The task is set for PtRh (R-3m). At which biaxial strain in the (0001) plane does its density come to 17.50 g/cm³, within 0.03 g/cm³? Calculations with PBEsol in VASP are used to answer this. Calculations can be carried out at -1.6, -0.8, 0, +0.8 and +1.6 %, and at no other settings.

The starting point is +1.6 %. There, 17.02 g/cm³ is found. The present value is too low. The side to search is set by a known relation: stretching a crystal usually lowers its density. Accordingly +0.8 % is used. It yields 17.18 g/cm³.

A straight line through the last two results points to about -0.80 %. The closest available setting, -0.8 %, gives 17.51 g/cm³. The target of 17.50 g/cm³ is therefore reached within the tolerance. The search stops here.

A summary of every run is given in the following table, in the order of calculation.

| strain (%) | density (g/cm³) |
|---|---|
| 1.6 | 17.02 |
| 0.8 | 17.18 |
| -0.8 | 17.51 |